# Finding a wanted electron affinity among single layers

I have 11 single layers to choose from and want one with an electron affinity of 4.01 eV, within 0.08 eV. The electron affinity is calculated with SCAN in GPAW 26.7.0, candidate by candidate. All structures come from an earlier relaxation with PBEsol. I start from the band gap of each candidate, known from earlier calculations:

```
candidate    band gap (eV)
BiSbI6               2.507
WMoSe4               1.639
Sc2Sb2Te3S3          1.026
Sb2As2Te3S3          0.340
TiSn2S6              0.891
BiI3                 2.784
HfTiSe2S2            0.913
SnSe2                1.041
SnSO4                4.765
GeP                  1.865
SbI3                 2.389
```

Among single layers, a larger band gap mostly goes with a smaller electron affinity, as earlier results show. This tells me which candidate to try. First I calculate SnSO4, which gives 3.57 eV. The value falls short of the target, so I move to BiI3, whose band gap of 2.784 eV is smaller. The calculation gives 3.91 eV. The linear estimate from the last two results is a band gap of about 2.201 eV. Among the remaining crystals, SbI3 with 2.389 eV is nearest, and its result is 3.91 eV. That is too low, so I turn to a crystal with a smaller band gap: GeP, whose band gap is 1.865 eV. It gives 3.98 eV. This crystal meets the requirement, so no further candidates need to be checked.